The search looks among 13 films with (001) faces for one with an electron affinity of 2.76 eV, to within 0.10 eV. Candidates are calculated one after the other with PBE in GPAW. Structural relaxation was done beforehand with PBEsol, a different method from that of the calculations themselves. Earlier calculations give the band gap of each candidate, as listed below.

| candidate | crystal structure | film | band gap (eV) |
|---|---|---|---|
| YScInN3(001) | – | 10 Å, Y at the surface | 0.5 |
| HfGeO4(001) | I4_1/a | 10.4 Å | 3.8 |
| BaLaHfBiO6(001) | – | 9 Å, Bi at the surface | 2.8 |
| TiO2(001) | I4_1/amd | 9.6 Å | 1.5 |
| Hg2P3Cl(001) | C2/c | 11.2 Å | 0.4 |
| ZrO2(001) | I4_1/amd | 10.7 Å | 3.2 |
| Hf2SeO3(001) | – | 10 Å, Se at the surface | 2.0 |
| Si(001) | diamond | 16.3 Å, H-capped | 1.0 |
| GeSnO4(001) | P-42_1m | 6.1 Å | 1.4 |
| GaN(001) | rock salt | 8.4 Å | 0.4 |
| K2MgH2F2(001) | I4/mmm | 19.9 Å | 3.5 |
| YNbO4(001) | P2/c | 10.5 Å | 3.5 |
| ZrHfO4(001) | P2_1 | 10.5 Å | 2.2 |

In earlier results for films with (001) faces, band gap and electron affinity have mostly moved in opposite directions, a larger band gap going with a smaller electron affinity. This helps decide which candidate to try.

For the first candidate, TiO2(001), the result is 4.69 eV. Too high, so ZrO2(001) is tried next, with a larger band gap of 3.2 eV. Its result is 2.72 eV. With this result the target is met, and the search among the crystals is complete.